This search runs through 12 films that contain oxygen one at a time, calculating the work function with PBEsol in Quantum ESPRESSO 7.5, until one gives 5.22 eV within 0.09 eV.

Known values of the mean nearest-neighbour distance, from previous calculations, for all candidates:

```
candidate      crystal structure    film  mean nearest-neighbour distance (Å)
NbVO4(100)               P-42_1m   4.7 Å                                1.853
MoO2(001)               P4_2/mnm   5.4 Å                                1.893
TiCoO3(0001)                 R-3  13.8 Å                                1.888
GeO2(001)               I4_1/amd  13.7 Å                                1.884
Fe2O3(0001)                 R-3c   6.6 Å                                1.833
TiIrO4(100)                 Cmmm   9.6 Å                                1.922
Ti2SO(010)                  Imm2  12.2 Å                                2.099
TiVO4(100)               P-42_1m   4.6 Å                                1.793
IrO2(001)               I4_1/amd   7.2 Å                                1.965
Ca4SbAsO(100)               I4mm   6.8 Å                                2.542
SrRuO3(001)                 Pnma   5.5 Å                                2.019
TaNb3O8(100)                Cmmm  10.4 Å                                1.953
```

Previous results on films that contain oxygen indicate that the work function is mostly smaller when the mean nearest-neighbour distance is larger. This trend directs the search.

Run 1: Ca4SbAsO(100), with a work function of 3.44 eV. The result falls short of the target. Next comes Ti2SO(010), whose mean nearest-neighbour distance is smaller at 2.099 Å. Result: 3.65 eV. The value is too low. The candidate TiVO4(100) has a smaller mean nearest-neighbour distance, 1.793 Å, and its result is 5.19 eV. The search ends with this crystal.